# The share of Sn replaced by Hf at which Si2GeSn3N8 (Pm) reaches a given effective electron mass

To find the share of Sn replaced by Hf at which Si2GeSn3N8 (Pm) has an effective electron mass of 0.249 mₑ (within 0.008 mₑ), calculations were run with PBE using SIESTA. The settings covered by the runs are 0, 33.3, 66.7 and 100 %. No other settings can be checked with this data.

The first run, at 0 %, gives 0.227 mₑ.

The search started at one end of the available settings. That first value is too low, so the remaining candidates all lie on one side, and 33.3 % comes next. Its result is 0.248 mₑ.

Since this falls within the tolerance, the search is complete.